### Locating the pressure that yields a desired minimum optical phonon frequency for SiGeSn2 (P3m1)

For SiGeSn2 (P3m1), we vary the pressure until the minimum optical phonon frequency matches 42.41 cm⁻¹ to within 0.40 cm⁻¹, calculated with PET-OMat-S in UPET. No setting other than 0, 1.5, 3 and 4.5 GPa can be sampled.

We start at 4.5 GPa and obtain 33.36 cm⁻¹. The opening run at the edge of the range produced a value that is too low. With one side excluded, the search continues at 1.5 GPa, which yields 36.95 cm⁻¹. Right direction, insufficient step: we continue to 0 GPa and obtain 42.13 cm⁻¹. The result is close enough to the target of 42.41 cm⁻¹, so no further runs are needed.